Finding the strain along [0001] under uniaxial stress that gives GaN (wurtzite) a chosen band gap

At what strain along [0001] under uniaxial stress does the band gap of GaN (wurtzite) come to 1.768 eV, within 0.010 eV? I answered this with PBE calculations in FLEUR. All structures had first been relaxed with PBEsol, and these relaxed structures were then used for the calculations. For this part of the report, the only settings that could be modelled were -2, -1, 0, +1 and +2 %.

A first run was made at +1 %, and the result is 1.869 eV. This is too high. One result is not enough to tell which way to move, so a second run was done at -1 %, and it gives 2.011 eV.

A linear estimate based on the last two runs gives about +2.4 %. The nearest available setting is +2 %, and there the result is 1.775 eV. As this falls within the tolerance, no further runs were needed.